We search 16 crystals of space group P3m1 for an elastic constant C33 of 106.24 GPa, within 5.00 GPa, using PBE+D3 calculations in CP2K, one candidate after another. Earlier calculations give the volume per atom of each candidate, listed in the table below.

```
candidate	volume per atom (Å³)
Cd3TeSeS	29.5
AlIn3SbAs3	29.3
Al3As2P	22.3
Sn4SeS7	23.8
Sn2TeSeS2	26.3
Cd2Hg2SeS3	26.6
AlTlAsP	25.4
ZnCdSe2	25.8
Al2SbAs	26.4
AlIn2AsP2	25.1
Al3SbAsP	24.3
Ag2PbAsI	27.9
GaInAsN	19.5
LaLuO3	14.7
CdZnS2	22.5
Hg3TeSeS	30.2
```

To pick the next candidate, we use a trend seen in earlier results for crystals of space group P3m1: a larger volume per atom mostly comes with a lower elastic constant C33. Starting with AlIn2AsP2, the result is 126.94 GPa. The result is too high, so the search moves to a larger volume per atom. For Cd2Hg2SeS3, with 26.6 Å³, the value is 83.26 GPa. A straight line through the last two results puts the target at a volume per atom of about 25.8 Å³. Among the candidates left, ZnCdSe2 comes nearest (25.8 Å³), and it gives 102.67 GPa. The search among the candidates therefore ends with this crystal, whose result lies within the tolerance.